The question is which of the 12 films that contain iron reaches a work function of 5.020 eV within 0.030 eV. Each candidate gets its own calculation with PBEsol in Quantum ESPRESSO. The table below gives the mean nearest-neighbour distance of each candidate, taken from earlier calculations.

| candidate | crystal structure | film | mean nearest-neighbour distance (Å) |
|---|---|---|---|
| MnFeTe2(10-10) | P-3m1 | 10.6 Å | 2.5671 |
| TlFeNiS2(100) | I-4m2 | 3.7 Å | 2.3148 |
| MnFe2NiPt2(110) | P4/mmm | 3.8 Å | 2.4636 |
| Fe3NiB2(110) | Fmm2 | 3.6 Å | 1.9724 |
| MnFeCo2(010) | Imm2 | 6.0 Å | 2.3897 |
| FeCo2Pt(001) | – | 9 Å, Fe at the surface | 2.4467 |
| Fe3Ni(010) | Cmmm | 7.8 Å | 2.4035 |
| FeCu(11-20) | R-3m | 4.9 Å | 2.3779 |
| FeCo5(001) | P2/m | 6.0 Å | 2.4313 |
| Fe2CoNi(001) | Cmcm | 8.1 Å | 2.3752 |
| Fe2PdPt(110) | Pmmm | 6.5 Å | 2.5951 |
| FeCo(100) | Cmmm | 6.9 Å | 2.3649 |

Earlier results on films that contain iron give a trend. Where the mean nearest-neighbour distance is larger, the work function is mostly larger. The choice of candidate follows it.

FeCo(100) goes first and gives 4.178 eV. The result lies below the target. Next is Fe2PdPt(110), with a larger mean nearest-neighbour distance of 2.5951 Å. It gives 5.009 eV. This is the crystal that was sought. The search ends.